The pressure is sought at which the band gap of HfWO5 (I4mm) comes to 1.564 eV (tolerance 0.005 eV). Method: PBE in VASP. Runs can be made at 0, 1.5, 3, 4.5 and 6 GPa only.

First, at 0 GPa, the result is 1.547 eV. Since the first run, at an end setting, already gave a value that is too low, only one side is left. Next: 3 GPa, giving 1.601 eV.

Drawing a straight line through the last two results gives roughly 0.9 GPa. The closest setting, 1.5 GPa, yields 1.574 eV. The search ends without a match. The results for 0 GPa and 1.5 GPa enclose 1.564 eV, yet both miss the tolerance, 1.5 GPa being closer with 1.574 eV. A straight line gives about 0.9 GPa.